**Adjusting the biaxial strain in the (001) plane to set the strain normal to the plane of AsF5 (I4/m)**

For AsF5 (I4/m), we searched for the biaxial strain in the (001) plane yielding a strain normal to the plane of -0.16 % within 0.02 %, with each run calculated at the SevenNet-0+D3(BJ) level in SevenNet. Runs can be carried out only at -1.6, -0.8, +0.8 and +1.6 %, with no intermediate settings.

At +0.8 %, the initial run returns -0.10 %. It is known that a crystal that is stretched in a plane usually gets thinner across it. As the value reached so far is too high, the search moves to the side this points to, where +1.6 % gives -0.21 %. Between the neighbouring settings +0.8 % and +1.6 %, the result passes through the target of -0.16 %, yet neither of them lies within the tolerance. The setting +1.6 % comes closest, giving -0.21 %, and a straight line between the two results reaches the target at about +1.24 %.